The search covers 13 crystals of four elements and seeks an effective electron mass of 0.525 mₑ, within 0.020 mₑ, using PBE in the unnamed plane-wave code for one candidate after another. Earlier calculations provide the minimum direct gap of every candidate. The table shows these values.

```
candidate   structure  minimum direct gap (eV)
HfAl2SnO6      P4/mmm                      2.3
ScInSi2O7          C2                      3.5
Sr2ZrSnO6      P4/mmm                      2.8
MgCd2WO6         I4/m                      1.8
YSc2InN4          R3m                      1.6
TaAu3Se3S         R3m                      0.9
ZnCd2Se2S       I-4m2                      0.8
SrZrAg2Se4       Cmm2                      1.2
KZr2BiO6         C2/m                      3.2
Lu2Si3N4O3    P-42_1m                      3.3
Mg3AlGaO6         R3m                      2.9
SrCa2Zr3O9     P4/mmm                      3.6
Zn5TeSe3S        Imm2                      1.0
```

In earlier results for crystals of four elements, the effective electron mass is mostly larger when the minimum direct gap is larger. The candidates are chosen with this in mind.

The search starts with Zn5TeSe3S, whose effective electron mass comes out at 0.096 mₑ. That is too low, so the next candidate has a larger minimum direct gap: HfAl2SnO6, with a minimum direct gap of 2.3 eV. It gives 0.482 mₑ. The value is too low, so Sr2ZrSnO6, with a larger minimum direct gap of 2.8 eV, comes next and gives 0.315 mₑ. Contrary to the rule of thumb, the value for Sr2ZrSnO6 lies further from the target, so other factors besides the minimum direct gap play a part. Since the value lies below the target, the search picks ScInSi2O7, whose minimum direct gap of 3.5 eV is larger. It gives 0.532 mₑ. The crystal therefore fits the target, which ends the search.